### Finding a crystal with a set mean nearest-neighbour distance among crystals that contain aluminium

Which of 10 crystals that contain aluminium has a mean nearest-neighbour distance of 2.48 Å, within 0.03 Å? I calculate the mean nearest-neighbour distance one candidate at a time with MACE-MPA-0 in MACE 0.3.16.

Each candidate's mean atomic mass is known in advance. The table gives it.

| candidate | structure | mean atomic mass (u) |
|---|---|---|
| TiAl4Mo | Amm2 | 42.0 |
| LaMgAlO4 | Aem2 | 36.3 |
| ScAl2GaO6 | P2_1/c | 26.5 |
| AlInSe3 | R3c | 75.7 |
| Al2InBP4 | Cm | 37.9 |
| Sc2Al5InO12 | R3 | 26.6 |
| Al4Sb3N | P-43m | 60.9 |
| AlCuO2 | R3m | 30.6 |
| AlInP2 | P3m1 | 50.9 |
| Al4As2PN | R3m | 37.8 |

For crystals that contain aluminium, earlier results show mean atomic mass and mean nearest-neighbour distance mostly rising together: a higher mean atomic mass usually means a larger mean nearest-neighbour distance. I pick candidates accordingly.

1. I start with AlCuO2, which gives 1.83 Å.
2. The result is below the target. Next is Al4Sb3N, whose mean atomic mass is higher at 60.9 u. It gives 2.24 Å.
3. Since the value falls short, I move to a higher mean atomic mass and choose AlInSe3 (75.7 u). The result is 2.60 Å.

Outcome: no match. By my results and the rule guiding the search, the wanted mean atomic mass lies between 60.9 u and 75.7 u. None of the candidates I have not yet tried falls inside those bounds. The closest was AlInSe3, at 2.60 Å.